The aim is to find which of 10 films with (10-10) faces that contain selenium has an electron affinity of 3.64 eV, within 0.04 eV. The electron affinity is calculated for one candidate at a time with PBEsol in VASP. From earlier calculations, the mean nearest-neighbour distance of each candidate is known. The values are given in the following table.

```
candidate,crystal structure,film,mean nearest-neighbour distance (Å)
HgSe(10-10),wurtzite,7.5 Å,2.5893
Pb6SeS5(10-10),P-3m1,10.9 Å,2.7558
ZnSe(10-10),P6_3mc,3.5 Å,2.3640
MgZnSe2(10-10),P6_3mc,3.5 Å,2.3963
Mg3Se2S(10-10),P-3m1,9.8 Å,2.5000
Al6SeC3S2(10-10),–,"10 Å, Al at the surface",2.0131
Zn3Te2Se(10-10),–,"11 Å, Se at the surface",2.5008
Pb3Te2Se(10-10),P-3m1,3.9 Å,2.8987
Al5GaSeC3S2(10-10),–,"10 Å, Ga at the surface",2.0199
Cd4TeSe3(10-10),–,"15 Å, Te at the surface",2.6379
```

Among films with (10-10) faces that contain selenium, a larger mean nearest-neighbour distance has mostly gone together with a larger electron affinity in earlier results, and the choice was made accordingly.

1. For the first candidate, Zn3Te2Se(10-10), the result is 3.92 eV.
2. Since the value is too high, the next candidate should have a smaller mean nearest-neighbour distance. ZnSe(10-10) (2.3640 Å) is chosen and gives 3.65 eV.

Since the result agrees with 3.64 eV, this crystal is the one that was looked for.